Lattice parameter b of HgSe (wurtzite) as a function of share of Se replaced by S

We want the share of Se replaced by S at which HgSe (wurtzite) has a lattice parameter b of 7.2780 Å, with a tolerance of 0.0200 Å. Each run is a PBEsol calculation in the unnamed plane-wave code. Runs can be done at 0, 25, 50, 75 and 100 %, and at no other setting.

Starting at 100 %, the calculation gives 7.1978 Å. The result of the first run, made at the edge of the range of settings, was below the target. This leaves settings on one side only. Of these, 75 % is run next, with the result 7.2725 Å. The value is close enough to the target of 7.2780 Å, so no further run is needed.